The aim was to find the biaxial strain in the (001) plane at which CoNiB2 (Amm2) has a density of 7.760 g/cm³, to within 0.030 g/cm³, using PBEsol calculations in VASP 6.6.1. The available runs are restricted to -3, -1.5, 0, +1.5 and +3 %, and intermediate settings were not computed.

The first run, at 0 %, gives 7.501 g/cm³. It is known that stretching a crystal usually lowers its density. As the value so far is too low, the search turned to −3 %, where the result was 7.758 g/cm³. This lies within the tolerance around the target of 7.760 g/cm³, so the search ends after two runs.